The objective was a transverse strain of −0.26 % (tolerance 0.05 %) for Al2RhRu (P4/mmm), adjusted through the strain along [110] under uniaxial stress. Runs were done in MACE 0.3.16 with MACE-MPA-0. Runs were possible only at -2, -1, +1 and +2 %.

The first run, at −1 %, gave 0.25 %. Because a crystal that is stretched in one direction usually shrinks across it, and because the value so far was too high, the search continued with +2 %. This run gave −0.43 %.

By linear estimate from the two latest runs, the target lay near +1.2 %. The next run used +1 % and gave −0.23 %. The result met the target of −0.26 % within the tolerance, so no further runs were made.